Worked exercise: using PBEsol in GPAW, determine the biaxial strain in the (001) plane for which the minimum optical phonon frequency of Al4SbAs2P (Pm) equals 47.22 cm⁻¹ to within 0.50 cm⁻¹. We are restricted to the settings -3, -2, -1 and 0 %, since runs are possible at these and at no others.

Starting at 0 %, the result is 53.25 cm⁻¹.

The opening run, at an extreme setting, gave too high a value. That leaves settings on a single side. Next is -1 %, with a result of 50.64 cm⁻¹.

A linear estimate from the last two runs puts the target at roughly -2.3 %. The nearest setting we can use is -2 %, and there the result is 47.53 cm⁻¹.

This is within the tolerance, so the search stops here.